## Finding among films that contain indium a crystal with a target ionisation energy

The target was an ionisation energy of 5.32 eV, with a tolerance of 0.05 eV, and the candidates were 12 films that contain indium. Each run used RPBE in VASP and covered a single candidate. The calculations started from structures that had been relaxed with PBE.

Before the search, we gathered the band gap of each candidate from earlier calculations:

```
candidate         crystal structure                    film  band gap (eV)
GaInSbAs(11-20)                 R3m                   4.4 Å          1.340
AlIn2SbAs2(100)                Imm2                   6.5 Å          0.368
AlInAsP(11-20)                 P3m1                  10.3 Å          1.304
Ga2InAs2P(11-20)               P3m1                  10.3 Å          1.021
InBP2(11-20)                    R3m                   7.4 Å          0.634
ScInN2(11-20)                     –  7 Å, Sc at the surface          1.347
InBi(110)               zinc blende                   4.8 Å          0.772
AlInCdO4(11-20)                 R3m                   8.4 Å          1.215
Sc4AlInN6(010)                 Cmmm                  13.4 Å          0.451
InN(110)                zinc blende                   3.6 Å          1.169
AlInO3(11-20)                   R3c                  10.4 Å          1.825
AlIn2AsP2(010)                 Imm2                  12.4 Å          1.311
```

Earlier data on films that contain indium showed a larger band gap mostly paired with a higher ionisation energy. The next candidate was chosen with this in mind. The search started with AlInCdO4(11-20). Its ionisation energy was 5.66 eV. Being too high, the result led to the choice of Ga2InAs2P(11-20), a crystal with a smaller band gap of 1.021 eV, which yielded 4.92 eV. The linear estimate from the last two runs was a band gap of about 1.126 eV. Among the crystals left, InN(110), at 1.169 eV, was nearest, and its calculation gave 5.29 eV. With the value inside the tolerance around the target of 5.32 eV, this crystal was the answer, found after three runs.